# Finding the thickness of a film with (10-10) faces that gives PdTe2 (CdI2 type) a chosen mean nearest-neighbour distance

Our question concerns PdTe2 (CdI2 type): which thickness of a film with (10-10) faces yields a mean nearest-neighbour distance of 2.6763 Å within 0.0010 Å? We proceed by running PBE calculations in the unnamed code. Calculations are available only at 7.1, 10.6, 14.2 and 17.7 Å, so the answer has to be one of these settings.

A first calculation at 14.2 Å yields 2.6854 Å. The value is above the target. With only one point we cannot tell the direction, so we try 17.7 Å as well, which gives 2.6933 Å. Since the result moved away from the target, we switch to 7.1 Å on the other side and find 2.6712 Å. The results at 7.1 Å and 14.2 Å bracket the target. A run at 10.6 Å, between them, yields 2.6763 Å. This is within the tolerance, so the search ends here.

The following table summarises each run in turn, from first to last.

```
thickness (Å)  mean nearest-neighbour distance (Å)
14.2                                        2.6854
17.7                                        2.6933
7.1                                         2.6712
10.6                                        2.6763
```